We look for an exciton binding energy of 1.4 eV, within 0.1 eV, among 10 crystals of space group Fm-3m that contain oxygen. The exciton binding energy is calculated with HSE06+BSE in VASP 6.6.1, one candidate at a time. Before these calculations, the structures had been relaxed with r2SCAN.

First, the refractive index at 589 nm with excitons of every candidate. Earlier calculations give these values:

```
candidate,"refractive index at 589 nm, with excitons"
Sr6TiO8,2.00
Ba2TaFeO6,2.36
Sr2NbInO6,2.19
Ba2ScTaO6,2.20
SrMgTi2O6,2.49
Ba2NbAlO6,2.26
Sr2NbAlO6,2.20
Sr2NbGaO6,2.22
Sr2ScNbO6,2.28
Ba2TaInO6,2.13
```

Among crystals of space group Fm-3m that contain oxygen, a higher refractive index at 589 nm with excitons mostly goes with a smaller exciton binding energy, according to earlier results. That helps us pick the next candidate. The first candidate is Ba2NbAlO6. Its exciton binding energy comes out as 0.8 eV. This is too low, so we go to a crystal with a lower refractive index at 589 nm with excitons. That is Sr6TiO8, with 2.00. Its result is 1.4 eV. This is the crystal we were looking for.